### Step by step: choosing the biaxial strain in the (001) plane for a wanted volume per atom in TiSi2O6 (C2)

We searched for the biaxial strain in the (001) plane at which TiSi2O6 (C2) had a volume per atom of 15.35 Å³, allowing a deviation of 0.04 Å³. All runs used RPBE in SIESTA. We restricted ourselves to -1.5, -0.75, 0, +0.75 and +1.5 %, because no calculations could be carried out at any other setting.

The first run, at 0 %, gave 14.97 Å³. We were too low at this stage. Since stretching a crystal usually gives it more volume, we moved to +0.75 %, on the side that should correct this. That run gave 15.16 Å³. From the last two points, a straight line gave about +1.50 % for the target. The nearest available setting was +1.5 %. It gave 15.35 Å³. This was within the tolerance, so the search stopped here.